**A target elastic constant C11 and where to find it among crystals that contain zirconium**

The goal is an elastic constant C11 of 114.78 GPa, within 2.00 GPa, found among 17 crystals that contain zirconium. The elastic constant C11 of each candidate is calculated in turn with PBE+D3(BJ) in VASP 6.6.1. From earlier calculations, we already know the formation energy of every candidate. The table lists them.

\begin{tabular}{lr}
\hline
candidate & formation energy (eV/atom) \\
\hline
Zr2BrN2Cl (R3m) & -1.89 \\
ZrSnSe4 (P-3m1) & -0.85 \\
ZrPtS4 (P3m1) & -1.04 \\
ZrHfSn2S8 (P3m1) & -1.10 \\
Zr3SeS5 (P3m1) & -1.61 \\
ZrTiSe4 (P-3m1) & -1.21 \\
ZrSnS4 (P-3m1) & -1.10 \\
ZrHfI2N2 (R3m) & -1.64 \\
ZrHfSe3S (P3m1) & -1.42 \\
Zr3HfSe8 (P-3m1) & -1.34 \\
ZrTe2 (CdI2 type) & -0.89 \\
ZrHf2Se5S (P3m1) & -1.39 \\
CeZrS2O2 (R3m) & -2.54 \\
ZrTi2S6 (P-3m1) & -1.46 \\
Zr2HfSeS5 (P3m1) & -1.62 \\
ZrO2 (CdI2 type) & -3.24 \\
ZrHfS4 (P-3m1) & -1.68 \\
\hline
\end{tabular}

For crystals that contain zirconium, the formation energy and the elastic constant C11 have mostly moved in opposite directions in earlier results. So we pick candidates with that in mind.

1. First up is ZrSnSe4, with an elastic constant C11 of 109.78 GPa.
2. Since the result is too low, we turn to ZrTe2, which has a lower formation energy (-0.89 eV/atom). It gives 74.75 GPa.
3. With ZrTe2 the result moved further from the target, so the formation energy is only a rough guide. We continue. Since the result is too low, we turn to Zr3HfSe8, which has a lower formation energy (-1.34 eV/atom). It gives 115.40 GPa.

This is the crystal we were looking for, so the search stops here.